### Determination of the biaxial strain in the (001) plane at which Cu3AsS4 (Pmn2_1) attains a prescribed mean nearest-neighbour distance

The task is to find the biaxial strain in the (001) plane at which the mean nearest-neighbour distance of Cu3AsS4 (Pmn2_1) reaches 2.2770 Å, within 0.0010 Å. This is answered by calculations with PBE in VASP 6.6.1. Runs are possible at -1, -0.5, 0, +0.5 and +1 %, and at no intermediate or other setting.

The search begins at 0 %, where the result is 2.2871 Å. The result so far is too high, and since stretching a crystal usually moves its atoms apart, the setting −0.5 % is the appropriate next step. It gives 2.2819 Å. The straight line through the two most recent results meets the target at roughly −0.97 %. At −1 %, the nearest setting available, the result is 2.2765 Å. This is within the tolerance, and the search ends here.